### Thickness of a film with (010) faces required for a given ionisation energy of SrSO3 (P2_1/m)

Calculations with HSE06@PBE in GPAW determine which thickness of a film with (010) faces brings the ionisation energy of SrSO3 (P2_1/m) to 6.837 eV, within 0.001 eV. Before these calculations, all structures had been relaxed with PBEsol. The available settings are restricted to 7.9, 10.5, 13.1 and 15.7 Å.

A first calculation at 7.9 Å gives 6.720 eV. The first run used the outermost setting and gave a value that is too low. Only settings on one side remain, so the next run uses 10.5 Å. It gives 6.830 eV. The direction was right, the step too short. A run at 15.7 Å gives 6.836 eV. The value is within the tolerance. The search ends.

Below, the complete sequence of runs is given as a table, from first to last.

| thickness (Å) | ionisation energy (eV) |
|---|---|
| 7.9 | 6.720 |
| 10.5 | 6.830 |
| 15.7 | 6.836 |